We look for the biaxial strain in the (110) plane that brings the volume per atom of Ba2Pd4As3P (P4mm) to 22.15 Å³, within 0.03 Å³, using PBE calculations in VASP. Runs are possible only at the following settings: -1, 0, +1 and +2 %.

Starting at +1 %, the result is 22.56 Å³. So far the value is too high, and stretching a crystal usually gives it more volume. Hence the next run uses 0 %. Result: 22.39 Å³. By a straight line through the last two points, the target lies at about -1.4 %. -1 % is nearest and gives 22.16 Å³. The result is close enough to 22.15 Å³, and the search is complete after three runs.